Which of 10 crystals that contain gallium has a formation energy of −3.055 eV/atom, within 0.050 eV/atom? We calculate the formation energy for one candidate at a time with MACE-MPA-0 in MACE 0.3.16. The table below collects the mean nearest-neighbour distance of the candidates from earlier calculations.

```
candidate          mean nearest-neighbour distance (Å)
Ga4SiGeSe2 (I-4)                                 2.444
Sc3Al2GaN6 (Cm)                                  1.967
Ga2Fe3Ag3 (Pmmm)                                 2.648
AlGa3P2N2 (Pm)                                   2.083
Ga2SbP (P-4m2)                                   2.480
Ga2SbAs (R3m)                                    2.541
Y3Al2GaO9 (P-3m1)                                2.005
GaBP2 (P-4m2)                                    2.105
AlGaInAs3 (Imm2)                                 2.522
Sc2AlGa3P6 (P31m)                                2.411
```

Earlier results for crystals that contain gallium show that those with a larger mean nearest-neighbour distance mostly have a higher formation energy. This guides the choice of the next candidate.

The search begins with Ga2SbP. Its formation energy comes out at −0.246 eV/atom. To bring the result down toward the target, we choose a smaller mean nearest-neighbour distance: Y3Al2GaO9 with 2.005 Å, giving −3.084 eV/atom. With this result, the crystal matches the target, and the search finishes.